Using the unnamed code with r2SCAN, we search for the share of Cd replaced by Hg at which the band gap of Mg2Cd3Te5 (I-4m2) comes to 0.998 eV within 0.060 eV. We can run calculations at 0, 16.7, 66.7, 83.3 and 100 %, and at no other settings.

Our first run is at 16.7 % and gives 1.571 eV. This is too high, and a single run does not show which way to go, so a second run follows at 83.3 %. It gives 0.840 eV.

From a linear estimate based on the last two runs, the target lies at about 69 %. Running at 66.7 %, the nearest available setting, yields 1.015 eV. This meets the tolerance, and the search ends here, having taken three runs in total.

For reference, every run described above is collected in the following table, in the order it was carried out.

```
share replaced (%)  band gap (eV)
16.7                        1.571
83.3                        0.840
66.7                        1.015
```